At which pressure does the lattice parameter a of KLiI2O8 (R-3m) reach 5.88 Å, within 0.02 Å? We answer this with CHGNet 0.3.0 calculations in the chgnet package. We can only run the calculation at 0, 2.5, 5 and 7.5 GPa. No other settings are available.

At 5 GPa, the first run gives 5.63 Å. So far the result is too low. Because pressure usually shortens the lattice parameters, the next setting is 0 GPa. It gives 5.87 Å. The value matches 5.88 Å within the tolerance, and no further run is needed.